The aim here is to find the biaxial strain in the (001) plane at which the band gap of BaTiO3 (cubic perovskite) equals 2.042 eV to within 0.009 eV. The calculations use PBEsol+U as implemented in VASP. Calculations are available only at 0, +1, +2 and +3 %.

The initial run is made at +2 % and gives 1.920 eV. This is too low, and a single run does not show which direction raises it, so a second run is made at 0 %. It gives 2.039 eV. The value falls within the tolerance, which ends the search after two runs.